Using LDA in CP2K 2026.2, we calculate the band gap of candidates from a set of 10 crystals of space group C2/m, one at a time, until one lies within 0.1 eV of 2.0 eV. Earlier calculations give the formation energy for each of the candidates, as listed below.

```
candidate	formation energy (eV/atom)
GePb3	0.128
TiSnSe2S2	-0.802
Sc2AlGaN4	-1.652
Zn3Si2GeN6	-0.518
Y6ScGaN8	-1.899
CaMg2Hg3O6	-1.772
Sn7TeSe6	-0.358
BiAsTe3	-0.077
Ca6As2PI3	-1.647
ZrO2	-3.701
```

Within crystals of space group C2/m, earlier results link the two properties. Crystals with a higher formation energy mostly have a smaller band gap, and we pick the next candidate with this in mind.

The first candidate is ZrO2, and its band gap comes out as 4.4 eV.

Too high. We pick CaMg2Hg3O6, whose formation energy is higher at -1.772 eV/atom, and obtain 2.0 eV.

CaMg2Hg3O6 meets the target with 2.0 eV, after two runs.